The aim was a density of 4.682 g/cm³ for LiNbO3 (R3c), within 0.005 g/cm³, by varying the strain along [11-20] under uniaxial stress. Calculations used PET-MAD-S 1.6+D3(BJ) in UPET. Only -2, -1, 0, +1 and +2 % are available as settings for the runs.

We started at -1 %. This gives 4.763 g/cm³. It is known that stretching a crystal usually lowers its density. The result so far was too high, so the next setting was +1 %. This gave 4.711 g/cm³. A straight line through the last two runs points to about +2.1 %. The run at +2 %, the nearest setting, gives 4.683 g/cm³. The search stops here, since the result matches 4.682 g/cm³ within the tolerance.